Search over biaxial strain in the (001) plane for a chosen density of states near the Fermi level of VNiPt (Pmmm)

The task is to find the biaxial strain in the (001) plane at which the density of states near the Fermi level of VNiPt (Pmmm) reaches 0.724 states/eV per atom, within 0.008 states/eV per atom. Calculations with r2SCAN in the unnamed plane-wave code answer this. The crystal structures had been relaxed with PBEsol before these calculations. Calculations are available only at -3, -1.5, 0, +1.5 and +3 %.

At 0 %, the first run gives 0.758 states/eV per atom.

The value so far is above the target. The direction of change is not yet known. A second run at +1.5 % gives 0.798 states/eV per atom.

A linear estimate from the last two runs puts the target near -1.3 %. The closest setting that can be used is -1.5 %. The run there gives 0.723 states/eV per atom.

The result matches the target of 0.724 states/eV per atom within the tolerance. No further run is needed.

The following table repeats the runs from the text. Their order matches the order in which they were made.

| strain (%) | DOS within 0.2 eV of the Fermi level (states/eV per atom) |
|---|---|
| 0 | 0.758 |
| 1.5 | 0.798 |
| -1.5 | 0.723 |